Among 13 crystals of space group R3m, one is sought whose Young's modulus lies within 6.0 GPa of 67.0 GPa. The Young's modulus is obtained candidate by candidate from SevenNet-l3i5 calculations in SevenNet 0.13.0. The table below lists the volume per atom for each candidate, taken from earlier calculations.

| candidate | volume per atom (Å³) |
|---|---|
| ScZnInO4 | 13.092 |
| CoPdSO | 13.244 |
| MgZn4Se5 | 24.290 |
| NbCu3Se3S | 22.741 |
| AlGa2In2As5 | 26.094 |
| TaNbSiC | 14.083 |
| Ge4Sn5Pb | 31.488 |
| TaNb5Fe7 | 14.220 |
| CoPtSeO | 14.226 |
| TiNbSiC | 13.530 |
| Zn5Te2Se2S | 25.331 |
| Ga3In2P5 | 23.045 |
| CdGeN2 | 13.981 |

Among crystals of space group R3m, a larger volume per atom has mostly gone with a lower Young's modulus in earlier results, and the choice is guided by this. The first calculation, for Ge4Sn5Pb, yields 26.9 GPa. With the result below the target, AlGa2In2As5 follows, having a volume per atom of 26.094 Å³, which is smaller. Its result is 69.2 GPa. That result is within the tolerance, and this crystal is therefore the one sought.